The target was a mean nearest-neighbour distance of 2.0135 Å, within 0.0008 Å, for ScAlIn2N4 (Pm), to be reached by choosing the biaxial strain in the (100) plane. The calculations were done with PET-OMAD-S in UPET. Only 0, +1, +2 and +3 % were available as settings for the runs.

The search began at +3 %, which gave 2.0196 Å.
The last value was too high. The next setting, +2 %, was taken from the side indicated by the fact that stretching a crystal usually moves its atoms apart, and the run gave 2.0140 Å.
Since this lay within the tolerance, the search was complete.